# Finding the right strain along [0001] under uniaxial stress for the band gap of MoSe2 (P6_3/mmc)

For MoSe2 (P6_3/mmc), we want a band gap of 0.73 eV (within 0.01 eV) and ask which strain along [0001] under uniaxial stress gives it. Calculations with PBE+D3(BJ) in VASP 6.6.1 were used to find out. Only the settings -1, 0, +1 and +2 % were possible for the runs.

The run at +1 % comes out at 0.78 eV. This is too high, and one run cannot tell us which way to go, so we tried 0 % next. It gives 0.73 eV. That does it. 0 % gives 0.73 eV, and we reached the target of 0.73 eV in two runs.